At which share of Se replaced by Cu does the lattice parameter c of Se (P3_121) reach 4.9914 Å? We allow a tolerance of 0.0050 Å and find the answer with r2SCAN+rVV10 calculations in the unnamed code. Only the following settings are open to us for calculations: 0, 3.7, 5.56 and 11.11 %. Any answer must come from one of these.

As a starting point we choose 0 %, and the calculation gives 5.0371 Å. A value that is too high at an extreme setting narrows the search a good deal: only the settings on one side are left. Following this, we move on to 3.7 %. The calculation gives 4.9915 Å. This is within the tolerance, so we stop. In total the search needed two runs.